**Search among crystals that contain silicon for a target effective hole mass**

A crystal with an effective hole mass of 0.72 mₑ, within 0.07 mₑ, is sought among 15 crystals that contain silicon. One candidate at a time is calculated with r2SCAN in VASP. For each candidate, the band gap has been calculated before. These values are summarised in the table that follows.

| candidate | structure | band gap (eV) |
|---|---|---|
| Hf2SiGeO8 | Imm2 | 3.2 |
| Zn3SiGe2C3S3 | P31c | 1.8 |
| NbAlSiGeO8 | I-4m2 | 3.8 |
| BaSi6N8 | Imm2 | 3.8 |
| TiSi3O8 | P2/m | 1.6 |
| Ti4PdPt3Si3Sn | R3m | 1.0 |
| Cd2SiGeAs4 | I-4 | 0.6 |
| Si6GeC5 | P31m | 1.9 |
| Al2InSi3C3N3 | P31m | 3.4 |
| Si5SnC6 | Pm | 1.2 |
| SiO2 | Pbcn | 6.7 |
| Zn2Ag4Si2S5O3 | P1 | 1.3 |
| Zr2SiGeO8 | Pmmm | 1.9 |
| KAlSiO4 | P6_3 | 5.2 |
| MgCdSi4Sn2O12 | C2 | 3.7 |

Earlier results are available for crystals that contain silicon. They show that the effective hole mass mostly rises with the band gap, so a larger band gap points to a larger effective hole mass. This guides the selection. The search starts with Hf2SiGeO8, which gives 1.70 mₑ. The value lies above the target. The next choice is Ti4PdPt3Si3Sn, with a smaller band gap of 1.0 eV. It gives 0.72 mₑ. This value is within the tolerance. The search ends with this crystal, after two runs.